# Adjustment of the volume per atom of Ga2PN (P3m1) through the biaxial strain in the (0001) plane

Runs at different values of the biaxial strain in the (0001) plane were performed with PBE in Quantum ESPRESSO in order to bring the volume per atom of Ga2PN (P3m1) to 15.38 Å³, within 0.05 Å³. Runs can be carried out at -4.5, -3, -1.5 and 0 % and at no other settings.

The first calculation, at 0 %, gives 16.11 Å³. The last value was found to be too high. This points to the side of -3 %, because stretching a crystal usually gives it more volume, and a value of 15.38 Å³ was obtained with that setting. Since the deviation from 15.38 Å³ is within the tolerance, this setting was accepted and the search was terminated after two runs.